Objective: a volume per atom of 10.317 Å³ ± 0.010 Å³ for MnGeO3 (R-3), reached by adjusting the biaxial strain in the (0001) plane. Method: rigid-ion Morse, run in LAMMPS. No settings other than -1.5, -1, -0.5 and 0 % can be run.

The initial calculation is made at 0 % and returns 10.532 Å³. The result so far is too high, and stretching a crystal usually gives it more volume. On that basis the search continues with -0.5 %, which returns 10.460 Å³. A straight line through the last two runs reaches the target at about -1.49 %. The nearest available setting, -1.5 %, gives 10.315 Å³. That meets the target of 10.317 Å³ within the set tolerance, so no further runs are needed.